Target for CuAgAu2Sn2 (Immm): a mean nearest-neighbour distance of 2.7473 Å, within 0.0007 Å. I change the strain along [001] under uniaxial stress and calculate each setting with PBE+D3(BJ) in CP2K. For this, I am restricted to runs at -1.5, -0.75, 0, +0.75 and +1.5 %.

At 0 % the result is 2.7404 Å. The current value is too low, and stretching a crystal usually moves its atoms apart. That points me to +0.75 %, which came out at 2.7439 Å. The last two runs, joined by a straight line, point to about +1.48 %. The closest I can take is +1.5 %, which gives 2.7469 Å. This is within tolerance, so the search ends after three runs.